To find the biaxial strain in the (0001) plane that brings the mean nearest-neighbour distance of YB2 (P6/mmm) to 2.195 Å, within a tolerance of 0.002 Å, a sequence of PET-OMat-S calculations was run with UPET. In practice this question can only be addressed at 0, +0.8, +1.6 and +2.4 %, since these are the only settings at which runs are possible.

The opening run is made at 0 % and returns 2.170 Å.
The result so far was too low, and since stretching a crystal usually moves its atoms apart, the next run used +1.6 %, which gave 2.194 Å.
The result is therefore close enough to the target, and the search concluded after two runs.